### Selecting from crystals that contain zirconium by their maximum zone-centre phonon frequencies without LO shift

The task is to find, among 9 crystals that contain zirconium, one whose maximum zone-centre phonon frequency without LO shift is 526.31 cm⁻¹ within 10.00 cm⁻¹. Candidates are calculated one by one with PET-OMAD-S, using UPET. As a starting point, the volume per atom of each candidate is taken from earlier calculations and shown in the table.

```
candidate,volume per atom (Å³)
ZrNbSiGe (Pmm2),17.18
ZrTi2N3 (P2/m),10.18
ZrVC2 (R-3m),10.59
ZrCdO3 (R-3),13.13
ZrHfN2 (Pmmn),11.54
ZrTi6N7 (R-3m),9.63
Zr2HfN3 (Cmcm),11.64
Zr3HfSi4 (Pmmm),17.37
ZrTi2VSi4 (Pmmm),14.59
```

Within crystals that contain zirconium, earlier results show the maximum zone-centre phonon frequency without LO shift mostly falling as the volume per atom rises, so that a larger volume per atom points to a lower maximum zone-centre phonon frequency without LO shift. This guides the selection.

For ZrNbSiGe, the first candidate, the calculation gives 395.05 cm⁻¹. The result lies below the target. The next candidate therefore has a smaller volume per atom, namely ZrTi2VSi4 at 14.59 Å³, and gives 402.56 cm⁻¹. Below the target as it is, this result calls for a crystal with a smaller volume per atom. The choice falls on Zr2HfN3, with 11.64 Å³, which gives 529.26 cm⁻¹. This crystal is the one sought, and the search ends after three runs.